**Finding the biaxial strain in the (001) plane that gives Ge (diamond) a chosen density**

We want to know at which biaxial strain in the (001) plane the density of Ge (diamond) comes to 5.18 g/cm³, allowing a deviation of 0.01 g/cm³. Calculations with PBEsol in GPAW give the answer. You may choose only among 0, +0.5, +1 and +1.5 %, since no other settings can be run.

A first calculation at 0 % yields 5.24 g/cm³. We know that stretching a crystal usually lowers its density. With the current value too high, this points to +0.5 % as the next setting, which gives 5.21 g/cm³. If we draw a straight line through the last two results, it meets the target at roughly +1.00 %. We use the closest setting, +1 %, and obtain 5.18 g/cm³. This meets the tolerance, and the search finishes.